Question for this entry: which of the 11 crystals that contain antimony reaches an effective hole mass of 1.34 mₑ (within 0.06 mₑ)? Each candidate gets its own PBE calculation in Quantum ESPRESSO 7.5. I collected the band gap of the candidates from earlier calculations:

```
candidate      structure  band gap (eV)
LaYScSbO6             R3            3.0
InBSbP               R3m            0.5
Al7Sb3AsP3            P1            1.2
TaFeSb      half-Heusler            0.9
B6Sb3AsP2           P31m            0.3
ScSbO4              Cmmm            1.4
Al2B3Sb5              C2            0.7
GaAlSb2           Pmn2_1            0.5
AlGaSbAs              Cm            0.3
VBi2SbO8             I-4            2.4
Ba2BiSbO6          Fm-3m            1.6
```

Previous results for crystals that contain antimony link a larger band gap with a larger effective hole mass in most cases, and I choose the next candidate with that in mind.

For AlGaSbAs, the first candidate, the result is 0.11 mₑ. Too low. I moved to Al7Sb3AsP3, whose band gap is larger (1.2 eV), and got 0.30 mₑ. Below target. Next candidate: Ba2BiSbO6, band gap 1.6 eV, which is larger. It gives 0.71 mₑ. A straight line through the last two results puts the target at a band gap of about 2.2 eV. Among those left, VBi2SbO8 comes nearest (2.4 eV), and it gives 1.30 mₑ. Good enough: this crystal meets the target, and it took four runs.